Which of 10 films with (110) faces that contain carbon has an electron affinity of 4.001 eV, within 0.080 eV? We calculate the electron affinity of one candidate at a time with r2SCAN in GPAW. Each candidate's band gap comes from earlier calculations and appears in the table below.

```
candidate,crystal structure,film,band gap (eV)
Ge3C2(110),Imm2,8.1 Å,0.194
SrC2(110),I4/mmm,11.6 Å,2.060
C(110),diamond,"18.9 Å, H-capped",2.351
Si2GeC(110),I-42d,3.5 Å,0.879
SnC(110),zinc blende,"7.2 Å, H-capped",2.459
HfSi2C3(110),Cmc2_1,5.0 Å,1.332
CaC2(110),I4/mmm,10.8 Å,1.834
TaC(110),zinc blende,6.8 Å,0.287
SiC(110),zinc blende,"6.2 Å, H-capped",2.890
Al4CO4(110),Cmc2_1,9.6 Å,0.328
```

The search draws on a trend in earlier results for films with (110) faces that contain carbon. Those with a larger band gap mostly show a smaller electron affinity.

First up is CaC2(110), yielding 3.334 eV. Too low. We turn to HfSi2C3(110), whose band gap is smaller at 1.332 eV, and obtain 2.392 eV. The value for HfSi2C3(110) moves the wrong way. Other factors besides the band gap are at work, so we keep searching. Since the value lies below the target, we choose Ge3C2(110) for its smaller band gap, 0.194 eV. Its result is 4.602 eV. A straight line through the last two results puts the target at a band gap of about 0.503 eV. Of the remaining candidates, Al4CO4(110) comes nearest with 0.328 eV, and it gives 3.773 eV. To raise the value, we try TaC(110), with a band gap of 0.287 eV, which is smaller. It returns 4.047 eV. The result meets the target of 4.001 eV, so this crystal is the answer.